### Search among crystals that contain zinc for a target maximum zone-centre phonon frequency without LO shift

The question is which of 12 crystals that contain zinc has a maximum zone-centre phonon frequency without LO shift of 677 cm⁻¹, within 30 cm⁻¹. The maximum zone-centre phonon frequency without LO shift is calculated with PBE in the unnamed plane-wave code, one candidate at a time.

Known values of the bulk modulus from earlier calculations are listed for all candidates.

| candidate | structure | bulk modulus (GPa) |
|---|---|---|
| ZnHgTeS | P-4m2 | 46 |
| Mg2ZnAg | Heusler | 57 |
| Mg2ZnCdS4 | Pm | 57 |
| ZnFe2Co | P4/mmm | 167 |
| ZnIn2SiO6 | P-6m2 | 109 |
| ZnCd3Te2Se2 | P3m1 | 40 |
| ZnSiN2 | P3m1 | 167 |
| Zn2GeSnN4 | Pc | 146 |
| ZnPb | CsCl type | 43 |
| MgZnSi4O10 | Amm2 | 172 |
| LaZn3Si2 | P6/mmm | 76 |
| MgZnO2 | P3m1 | 121 |

Earlier results cover crystals that contain zinc. Within this group, the maximum zone-centre phonon frequency without LO shift is mostly higher when the bulk modulus is higher. This trend guides the next choice.

First, LaZn3Si2 is tried. Its maximum zone-centre phonon frequency without LO shift is 295 cm⁻¹.

The result falls short. The search moves to a higher bulk modulus. The candidate is MgZnO2, at 121 GPa. The result is 512 cm⁻¹.

Linear estimate: bulk modulus of about 155 GPa. Nearest remaining candidate: Zn2GeSnN4, at 146 GPa. Result: 686 cm⁻¹.

Zn2GeSnN4 meets the target with 686 cm⁻¹. The search took three runs.